GaAlP2 (P-4m2): finding the right biaxial strain in the (110) plane for a target band gap

We want the band gap of GaAlP2 (P-4m2) at 1.134 eV, within 0.020 eV, and need the biaxial strain in the (110) plane that gets us there. Method: LDA, program: VASP 6.6.1. The available settings are limited to 0, +1.2, +2.4 and +3.6 %, and the answer must be sought among these.

At 0 % the first run comes out at 1.417 eV. Since the first run already used an extreme setting and its value was too high, the search can only move one way. +2.4 % is next and gives 1.127 eV. That matches 1.134 eV within the tolerance. Search finished.